Runs in CP2K 2026.2 with rev-vdW-DF2 are used to find the biaxial strain in the (0001) plane at which the density of TaMo (R-3m) comes to 13.32 g/cm³, to within 0.04 g/cm³. The choice is restricted to 0, +1.5, +3 and +4.5 %.

Starting at 0 %, the value comes out at 13.77 g/cm³. The value so far is too high. Since stretching a crystal usually lowers its density, the next setting is +1.5 %, on the side this points to. It gives 13.56 g/cm³. The last two runs, joined by a straight line, point to about +3.2 %. The run is made at +3 %, the nearest setting, and gives 13.32 g/cm³. That meets the target: at +3 % the value is 13.32 g/cm³, against 13.32 g/cm³, after three runs.

The runs so far, listed in the order in which they were carried out.

```
strain (%)  density (g/cm³)
0                     13.77
1.5                   13.56
3                     13.32
```